Search over biaxial strain in the (0001) plane for the volume per atom of C (P6_3/mmc)

Looking for the biaxial strain in the (0001) plane that gives C (P6_3/mmc) a volume per atom of 5.65 Å³ (within 0.01 Å³). Using SevenNet-0 in SevenNet 0.13.0. The available settings are -0.8, 0, +0.8 and +1.6 %. Nothing in between can be run.

First run at 0 %: 5.72 Å³. -0.8 % is next, because stretching a crystal usually gives it more volume and the value so far is too high. It gives 5.64 Å³.

That is within the tolerance. We stop here. Interpolated: 5.65 Å³ exactly at about -0.700 %.